We search 8 crystals that contain titanium for one whose density of states near the Fermi level equals 0.599 states/eV per atom within 0.010 states/eV per atom. Each candidate in turn gets a calculation with LDA in VASP. rVV10 provides the relaxed crystal structures that these calculations start from.

The table below lists the mean atomic mass of each candidate, which is already known:

| candidate | structure | mean atomic mass (u) |
|---|---|---|
| TiCdSnTe4 | R3m | 113 |
| TiGaS2Br2 | Pmm2 | 57 |
| Ti2Pb2Te5 | P-3m1 | 128 |
| TiVP2Te6 | C2 | 93 |
| Ti2CCl2 | P-3m1 | 36 |
| TiC | P3m1 | 30 |
| Ti2PbBiO6 | R3 | 61 |
| TiHgSnTe4 | R3m | 125 |

Earlier results for crystals that contain titanium guide the search. In these crystals, the density of states near the Fermi level is mostly higher when the mean atomic mass is higher. A first calculation for Ti2Pb2Te5 yields 0.675 states/eV per atom. Too high, so we pick a crystal with a lower mean atomic mass, namely TiCdSnTe4 at 113 u. It yields 0.559 states/eV per atom. A linear estimate gives a mean atomic mass of about 118 u. TiHgSnTe4 comes nearest among the remaining candidates, with 125 u, and its result is 0.599 states/eV per atom. That matches the target of 0.599 states/eV per atom, and the search stops after three runs.